Which of 11 crystals of space group P3m1 has an elastic constant C13 of 97.27 GPa, within 3.00 GPa? The elastic constant C13 is calculated with PET-MAD-S 1.6 in UPET, one candidate at a time. For reference, the volume per atom of each candidate, known from previous calculations, is tabulated here.

```
candidate     volume per atom (Å³)
Ga3SbAs2                      24.8
InCuPdBi                      20.5
Ga2In2SbAsP2                  25.7
GeSn3C2                       19.6
LuZnAgP2                      18.6
Ga3In3As2N4                   16.9
InAlN2                        12.9
AlWC2                         12.5
Mg3Zn3SeS5                    21.6
MgBeCd2Te4                    31.6
MgZn2Hg3S6                    23.3
```

Among crystals of space group P3m1, earlier results indicate that a larger volume per atom mostly goes with a lower elastic constant C13. The choice of candidates was guided by this. For Ga2In2SbAsP2, taken first, the elastic constant C13 is found to be 31.43 GPa. The value falls short of the target. A smaller volume per atom is chosen, that of Ga3In3As2N4 (16.9 Å³), giving 74.65 GPa. Too low. Next is InAlN2, whose volume per atom is smaller (12.9 Å³). Result: 96.80 GPa. The crystal sought is therefore this one. No further candidates were examined.